This section determines, by rev-vdW-DF2 calculations in VASP, the biaxial strain in the (001) plane that brings the strain normal to the plane of Ga4TeSe2S (Cm) to 1.9 % within 0.2 %. The set of permitted settings is restricted to -2.4, -1.2, +1.2 and +2.4 %.

At +2.4 % the calculation yields -1.5 %. The setting +1.2 % is chosen next, since the value so far is too low and a crystal that is stretched in a plane usually gets thinner across it. The calculation at +1.2 % gives -0.8 %.

From the last two runs a linear estimate gives about -3.4 %, so the next run is at -2.4 %, the nearest setting to it. It returns 1.9 %. The deviation from 1.9 % is within the tolerance. The search is complete after three runs.